# Locating a wanted transverse speed of sound among crystals of three elements

Among 10 crystals of three elements, the search is for a crystal with a transverse speed of sound of 3.5 km/s, within 0.1 km/s, and the candidates are taken one by one and calculated with SevenNet-0 using SevenNet. Already known for each candidate is the mean atomic mass, which the following table lists.

```
candidate,mean atomic mass (u)
ScInO3 (R32),41.6
Cu2AgAu (Pmm2),108.0
YGaO3 (R3c),41.3
Al3CoRh2 (P-3m1),57.6
GaIn6Sb7 (R3m),115.1
Fe2Ni9Pt (P-3m1),69.6
KInIr (half-Heusler),115.4
ZnCdO2 (R-3m),52.4
RbTaN2 (R-3m),73.6
TiGeO3 (cubic perovskite),33.7
```

Previous results for crystals of three elements suggest an opposing trend: where the mean atomic mass is higher, the transverse speed of sound is mostly lower, and the search draws on this. The search opens with Cu2AgAu, for which the transverse speed of sound comes to 1.5 km/s. This falls short of the target, and the search therefore turns to a crystal with a lower mean atomic mass, namely YGaO3 (41.3 u). Its result is 3.2 km/s. The result lies below the target, so the next candidate should have a lower mean atomic mass. This is TiGeO3, whose mean atomic mass is 33.7 u, and it yields 4.3 km/s. After three runs, the search ends without a match. Taken together with the rule that guided the selection, the results so far place the wanted crystal at a mean atomic mass between 33.7 u and 41.3 u, yet none of the candidates still untried falls within that interval. The closest result obtained was that of YGaO3, at 3.2 km/s.